## Which biaxial strain in the (0001) plane gives AlGa2As3 (P3m1) the minimum direct gap we want

What biaxial strain in the (0001) plane puts the minimum direct gap of AlGa2As3 (P3m1) at 1.00 eV? Within 0.03 eV is good enough. We try settings one by one with r2SCAN in VASP. We can't pick any setting we like. We can run at 0, +0.8, +1.6 and +2.4 %, and only there.

At 0 %, the result is 1.24 eV. That's our starting point. Too high at the extreme setting. So we can drop that end and look only the other way. +1.6 % is next. The result is 0.92 eV.

The target is caught between 0 % and +1.6 %. We go to +0.8 %, between the two, and get 1.09 eV. Between +0.8 % and +1.6 % there is nothing else to try. The target 1.00 eV lies between them, yet both results miss the tolerance. We report +1.6 %, with 0.92 eV, as the closest. A straight line between the two suggests +1.22 %.